The question here is at which pressure the volume per atom of BaSrZr2O6 (R3m) reaches 14.0 Å³, within 0.1 Å³. We answer it with PBEsol calculations in the unnamed plane-wave code. The choice is limited to 0, 5, 10, 15 and 20 GPa. Runs at other settings are not possible.

The first run, at 0 GPa, gives 14.4 Å³. The result so far is too high, and pressure lowers the volume per atom. On that basis the search continues with 10 GPa, which returns 13.6 Å³. A linear estimate from the last two runs puts the target near 5.0 GPa. We run at 5 GPa, the closest setting available, and get 14.0 Å³. With this result inside the tolerance, the search is complete. It took three runs in total.